# Finding the biaxial strain in the (0001) plane that gives Ag (hcp) a wanted strain normal to the plane

We want to find the biaxial strain in the (0001) plane at which Ag (hcp) attains a strain normal to the plane of -0.74 %, to within 0.10 %. This is done with a series of calculations using PET-OMat-S in UPET. For this question we are restricted to runs at -1.5, -0.75, +0.75 and +1.5 %.

A first calculation at -0.75 % returns 0.74 %. The result up to this point is too high. It is known that a crystal that is stretched in a plane usually gets thinner across it, so the setting has to be shifted accordingly, and with +1.5 % the calculation gives -1.35 %.

A straight line through the last two runs reaches the target at about +0.84 %. The nearest available setting is +0.75 %, and there the result is -0.69 %. This meets the target of -0.74 % within the tolerance, and so the search is finished.